Calculations with PBEsol in Quantum ESPRESSO determine which strain along [010] under uniaxial stress brings the band gap of Ga2O3 (C2/m) to 2.23 eV, within 0.01 eV. Only the settings 0, +1, +2 and +3 % are accessible to the calculations.

The search starts at +2 %, which gives 2.16 eV. Below target. To find the direction, the next run is made at 0 %, which gives 2.24 eV.

The result matches 2.23 eV within the tolerance. The search ends here. Between the runs, the interpolated setting for exactly 2.23 eV is about +0.25 %.